To find which of 10 crystals that contain scandium has a density of states near the Fermi level of 1.0 states/eV per atom within 0.1 states/eV per atom, we run PBE calculations in the unnamed code, one candidate at a time.

Earlier calculations give the mean nearest-neighbour distance of each candidate, as listed below.

| candidate | mean nearest-neighbour distance (Å) |
|---|---|
| LaScTe (P4/nmm) | 3.14 |
| ScGaInAs3 (I4mm) | 2.68 |
| Sc2Pd3Ru3C2 (P-4m2) | 2.23 |
| ScGa5Co (P4/mmm) | 2.58 |
| Sc2CN (P4/mmm) | 2.30 |
| YScGe (I4/mmm) | 2.95 |
| Sc3PbB (Pm-3m) | 2.54 |
| MgScBiSb (P4/nmm) | 3.06 |
| ScGaInSb3 (I4mm) | 2.89 |
| ScNi2 (cubic Laves) | 2.58 |

Earlier work on crystals that contain scandium suggests a helpful rule for them: where the mean nearest-neighbour distance is larger, the density of states near the Fermi level is mostly higher as well. This guides the choice.

First up is MgScBiSb, which gives 0.6 states/eV per atom.

The value falls short, so we move to LaScTe, with a larger mean nearest-neighbour distance of 3.14 Å, and obtain 0.9 states/eV per atom.

So this crystal is the one sought, found in two runs.